The task was to find the biaxial strain in the (010) plane at which the band gap of TiCl2F2 (Cmmm) reached 1.539 eV, within 0.005 eV. This was determined with r2SCAN+D3(BJ) calculations in GPAW. The available runs covered -1, -0.5, 0, +0.5 and +1 %, and nothing in between or beyond.

A first calculation at 0 % returned 1.505 eV.

The first value was below the target. A probe at +0.5 % was made next and yielded 1.528 eV.

The step had not gone far enough. Going on to +1 % gave 1.551 eV.

The search ended without a match. +0.5 % and +1 % were adjacent settings whose results bracketed 1.539 eV, yet both fell outside the tolerance. +0.5 % came closest at 1.528 eV, and a straight line between the two results reached the target at roughly +0.74 %.